Which biaxial strain in the (001) plane gives Mo4Se3S5 (Pm) the volume per atom we want

The question here is at which biaxial strain in the (001) plane the volume per atom of Mo4Se3S5 (Pm) reaches 18.223 Å³, within 0.050 Å³. We answer it with PBE+D3(BJ) calculations in VASP. Runs can only be done at the following settings: -1.6, -0.8, 0, +0.8 and +1.6 %.

We start at +1.6 % and get 18.679 Å³.

Running +0.8 % next gives 18.441 Å³. The choice of side comes from the fact that stretching a crystal usually gives it more volume, and the value before it was too high.

A linear estimate from the last two runs gives about +0.07 %. The nearest setting we can use is 0 %, and it gives 18.204 Å³.

The target of 18.223 Å³ is met within the tolerance, and the search ends here.